We want to find the biaxial strain in the (10-10) plane at which LiTaO3 (R3c) has a band gap of 4.295 eV, give or take 0.007 eV. To find it, we run r2SCAN+D3(BJ) in the unnamed code. One thing to keep in mind: the structures were relaxed beforehand with a different method, r2SCAN. The set of possible runs is limited to -1.6, -0.8, 0, +0.8 and +1.6 %.

The first run, at 0 %, gives 4.356 eV.

We're above the target, and from one run we can't see which way to go. The next run, at +1.6 %, gives 4.244 eV.

A straight line through the last two results hits the target at roughly +0.87 %. The nearest setting to that is +0.8 %, which gives 4.293 eV.

Since this is within the tolerance of the target value, there is no need for another run.

Putting it all together, this table shows each run in the sequence we did them.

\begin{tabular}{lr}
\hline
strain (\%) & band gap (eV) \\
\hline
0 & 4.356 \\
1.6 & 4.244 \\
0.8 & 4.293 \\
\hline
\end{tabular}